The aim here is to find the biaxial strain in the (010) plane at which the mean nearest-neighbour distance of MnAlIn (Fmmm) comes to 2.6000 Å, within 0.0007 Å. Each step is a PET-OMat-S calculation run in UPET 0.3.1. Calculations are available only at -2.4, -1.6, -0.8 and 0 %, so the answer has to be one of these settings.

We begin at 0 % and obtain 2.6103 Å. −0.8 % is the next choice: the value is too high, and stretching a crystal usually moves its atoms apart. It yields 2.6047 Å. A linear estimate based on the last two results gives about −1.47 %. The closest setting available is −1.6 %, and there the result is 2.6004 Å. This is within the tolerance, so the search ends here.